## Crystals that contain iron selected by volume per atom

Which of 14 crystals that contain iron has a volume per atom of 8.737 Å³, to within 0.500 Å³? The volume per atom is obtained candidate by candidate from MACE-MPA-0 calculations in MACE. Already known for all candidates is the mean atomic mass, shown in the table below.

| candidate | mean atomic mass (u) |
|---|---|
| FePdIr6 (P4/mmm) | 164 |
| Fe2NiIr (P3m1) | 91 |
| HfFeH2 (Cmmm) | 59 |
| Fe3Co (Fm-3m) | 57 |
| ZnFe2Ni3 (P4/mmm) | 59 |
| Fe3NiPdPt (Amm2) | 88 |
| V7Fe (I4/mmm) | 52 |
| FeCo3 (C2/c) | 58 |
| Fe2Ni3Pt3 (Pmmm) | 109 |
| TiFe3B4 (Pm) | 32 |
| Ta2MnFe (P4/mmm) | 118 |
| MnAlFeAu (F-43m) | 84 |
| Sc3InFe2S8 (R-3m) | 44 |
| BaFe2BiP (I4mm) | 98 |

For crystals that contain iron, previous results show a larger volume per atom in most cases where the mean atomic mass is higher. This relation directs the search. The search begins with FeCo3, whose volume per atom comes out as 11.242 Å³. A result above the target calls for a crystal with a lower mean atomic mass. The next candidate, TiFe3B4 (32 u), gives 8.435 Å³. The result matches the target of 8.737 Å³ within the tolerance, so this is the crystal that was looked for.